## Search among crystals that contain zirconium for a target mean nearest-neighbour distance

Which of 16 crystals that contain zirconium has a mean nearest-neighbour distance of 2.79 Å, within 0.03 Å? The mean nearest-neighbour distance is calculated with LDA in ABINIT, one candidate at a time.

For all candidates the mean atomic mass is known in advance, as listed here.

```
candidate         structure  mean atomic mass (u)
ZrSe2              fluorite                    83
Ba2ZrTiO6              P4mm                    51
ZrGe3O8                P2/m                    36
ZrO2               fluorite                    41
ZrCoBi         half-Heusler                   120
ZrTi3O8                P2/m                    30
Zr2SiGeO8               I-4                    34
ZrGeO3     cubic perovskite                    42
ZrH2                 I4/mmm                    31
ZrHfS4                P-3m1                    66
Sr2ZrTiO6              P4mm                    41
Zr2CO                  R-3m                    53
ZrPd2                I4/mmm                   101
ZrGaNi2             Heusler                    70
ZrAlPd2             Heusler                    83
SrCaZr2O6              Imm2                    41
```

For crystals that contain zirconium, previous results indicate that the mean nearest-neighbour distance is mostly larger where the mean atomic mass is higher. Candidates are chosen accordingly.

For the first candidate, ZrHfS4, the mean nearest-neighbour distance is found to be 2.52 Å. Since the result is too low, ZrSe2 is chosen next for its higher mean atomic mass of 83 u. The result is 2.80 Å. The crystal therefore meets the requirement, and the search stops after two runs.